Using PET-OMAD-S in UPET, I went through 14 crystals that contain magnesium one at a time to find one with a density of 8.5 g/cm³, allowing 0.1 g/cm³.

The mean atomic mass of each candidate was already known and is listed below.

```
candidate,structure,mean atomic mass (u)
SrMgSe2,P4/mmm,67
MgSiAs2,Pna2_1,51
MgTe,P6_422,76
MgZnMo2O8,P2,34
Mg6Se5S,Cm,48
MgAuSb,half-Heusler,114
MgGeSbAs,I2_12_12_1,73
MgCd3TeSe3,P3m1,91
Mg2TeSe,P-6m2,64
MgZn2Te3,I-4m2,90
Mg6BiSb3,Cm,72
Mg3ZnHg2Se6,P3m1,84
SrMg2AlIn,I4mm,56
Li6MgZn,P4/mmm,16
```

Earlier results for crystals that contain magnesium showed that those with a higher mean atomic mass mostly had a higher density, so I used that to guide the choice.

I started with Mg2TeSe, which gave 4.6 g/cm³. The result was below the target, so the next candidate needed a higher mean atomic mass. I chose MgAuSb (114 u), which gave 8.5 g/cm³. After two runs, MgAuSb gave 8.5 g/cm³, which was within tolerance.